Among 12 crystals that contain palladium, one is sought with a density of 11.46 g/cm³, within 0.20 g/cm³. Since each density must be calculated with r2SCAN in VASP, the candidates are taken one by one. For all candidates, the mean atomic mass is known in advance:

| candidate | structure | mean atomic mass (u) |
|---|---|---|
| ScPd2Sn | Heusler | 94 |
| AgPd2Sn | P4/mmm | 110 |
| MnFeNiPd | P4mm | 69 |
| Pd3PtSi8 | Pm-3m | 62 |
| PdAs2 | Pa-3 | 85 |
| CoPd5Ge3 | Amm2 | 90 |
| BaPdO2 | P4/mmm | 69 |
| PdPb2O3 | Immm | 95 |
| InPd | CsCl type | 111 |
| Pd3Bi2Se2 | C2/m | 128 |
| Pd2W3Si4 | C2/m | 97 |
| CoPdPtRu | Pmmm | 115 |

Among crystals that contain palladium, a higher mean atomic mass has mostly been found together with a higher density in earlier results. The search makes use of this.

1. The search opens with BaPdO2. Its density is 7.09 g/cm³.
2. The value is below the target, which points to a higher mean atomic mass. Accordingly, CoPdPtRu (mean atomic mass 115 u) is calculated and gives 13.49 g/cm³.
3. From the last two results, a linear estimate places the target near a mean atomic mass of 100 u. Pd2W3Si4, with 97 u, is the nearest candidate left and gives 11.34 g/cm³.

With this value the target of 11.46 g/cm³ is met within the tolerance, and this crystal is taken as the one sought.